# Finding the pressure that gives NaBr (rock salt) a chosen density

For NaBr (rock salt), we search for the pressure that brings the density to 3.58 g/cm³, allowing a deviation of 0.10 g/cm³. All runs use PBEsol in the unnamed code. Only the following settings are available for runs: -2, -1, 0, 1.8, 4.2, 9, 18, 30, 45 and 60 GPa.

The first run, at 18 GPa, gives 4.70 g/cm³. The value so far is too high. Since pressure raises the density, the next setting should be 4.2 GPa. The run at 4.2 GPa gives 3.78 g/cm³. From a straight line through the last two points we estimate 1.2 GPa. The closest setting available is 1.8 GPa, giving 3.52 g/cm³. The value falls within the tolerance, so no further runs are needed. In all, the search took three runs.